**Screening crystals of two elements by density**

Among 9 crystals of two elements, we want one whose density is 4.495 g/cm³, within 0.200 g/cm³. The density is calculated for each candidate in turn, with PBE in VASP.

We already have the mean atomic mass for all candidates, as shown in the table.

| candidate | structure | mean atomic mass (u) |
|---|---|---|
| TaI3 | ReO3 type | 140.4 |
| Si2N | P1 | 23.4 |
| CsH | rock salt | 67.0 |
| Ga4O | I4mm | 59.0 |
| Hf5H2 | I4/m | 127.8 |
| TiGa6 | P4/mmm | 66.6 |
| Cd3F | P4/mmm | 89.1 |
| Ti2W | P6_3/mmc | 93.2 |
| BSe | I4/mcm | 44.9 |

Earlier results for crystals of two elements show that a higher mean atomic mass mostly goes with a higher density. We use that to guide the choice.

We start with TiGa6. Its density is 6.244 g/cm³. Above target, so on to BSe, where the mean atomic mass is lower (44.9 u). It gives 4.496 g/cm³. This crystal fits the requirement, which wraps up the search after two runs.